Which biaxial strain in the (001) plane gives Si2GeSnO8 (Imm2) the wanted minimum direct gap

This entry looks for the biaxial strain in the (001) plane at which Si2GeSnO8 (Imm2) has a minimum direct gap of 2.55 eV, within 0.02 eV. The runs use PBEsol in GPAW with local orbitals. Calculations can be run at -2, -1, 0, +1 and +2 % and at no other settings.

The first run, at 0 %, gives 2.36 eV. The value is below the target. A second run at +2 % is needed to find the direction. It gives 2.19 eV. By a straight line through the last two results, the target lies at about -2.2 %. -2 % is the nearest setting that can be used. It gives 2.56 eV. This is within the tolerance of the target. The search ends.